Searching crystals of space group P4_2/nmc for a target band gap

This section searches 13 crystals of space group P4_2/nmc for a band gap of 1.84 eV, with a tolerance of 0.20 eV. Each candidate is calculated in turn with r2SCAN using the unnamed code.

For all candidates, the mean atomic mass is already available, as listed below.

```
candidate  mean atomic mass (u)
GeS2                      45.58
SiSb2                     90.54
PbO2                      79.73
Cd2O                      80.27
ZrO2                      41.07
TiO2                      26.62
WS2                       82.65
TiTe2                    101.02
Sc2F                      36.30
HfO2                      70.16
SnO2                      50.24
SiO2                      20.03
HgI2                     151.46
```

Within crystals of space group P4_2/nmc, earlier results link a higher mean atomic mass to a smaller value of band gap in most cases. The candidates are chosen accordingly.

The calculation for HfO2, taken first, yields 5.27 eV. To bring the value down, the next candidate is HgI2, with a higher mean atomic mass of 151.46 u. Its result is 1.72 eV. This crystal matches the target 1.84 eV, so the search stops here after two runs.